The aim of this search is a mean nearest-neighbour distance of 3.0721 Å within 0.0200 Å among 9 crystals of the CsCl type. The mean nearest-neighbour distance of each candidate was calculated individually with CHGNet 0.3.0 in the chgnet package. The mean atomic mass of each candidate is already known and is listed in the following table.

```
candidate	mean atomic mass (u)
AlCo	43.0
HfV	114.7
WMo	139.9
NiSn	88.7
MnNi	56.8
ScZn	55.2
CoGe	65.8
ErZn	116.3
TiFe	51.9
```

For crystals of the CsCl type, earlier calculations show that the mean nearest-neighbour distance mostly rises with the mean atomic mass: a higher mean atomic mass usually comes with a larger mean nearest-neighbour distance. This guided my choice.

The first candidate is AlCo, whose mean nearest-neighbour distance comes out as 2.4718 Å. Since the result falls short of the target, the next candidate has a higher mean atomic mass. I took ErZn (116.3 u) and obtained 3.0621 Å. With this result, the crystal meets the target value 3.0721 Å, and no further candidates were needed.